# Locating a chosen minimum direct gap among crystals with the rock-salt structure

Which of 8 crystals with the rock-salt structure has a minimum direct gap of 6.906 eV, within 0.200 eV? To find out, the minimum direct gap is calculated with GLLB-SC in GPAW for one candidate at a time. The structures used here are those obtained from a preceding relaxation with r2SCAN.

For every candidate the mean atomic mass is known in advance. The values are given below.

```
candidate  mean atomic mass (u)
CaO                          28
PbS                         120
NaF                          21
LiBr                         43
BaTe                        132
SrS                          60
MgO                          20
SrO                          52
```

In the search that follows, one guide is the trend seen earlier for crystals with the rock-salt structure: where the mean atomic mass is higher, the minimum direct gap is mostly smaller.

The first candidate is MgO, whose minimum direct gap comes out at 8.398 eV. Being too high, the value points to a higher mean atomic mass. Accordingly, LiBr (43 u) is calculated next, giving 8.416 eV. The result for LiBr moved away from the target, against the rule of thumb, so the mean atomic mass is evidently not all that counts. The search therefore continues. With the last value too high, SrS is taken next, as its mean atomic mass (60 u) is higher. The calculation yields 5.425 eV. A straight line through the last two results puts the target at a mean atomic mass of about 52 u. Of the crystals left, SrO comes nearest, at 52 u, and gives 6.998 eV. This crystal is the one sought, and the search ends after four runs.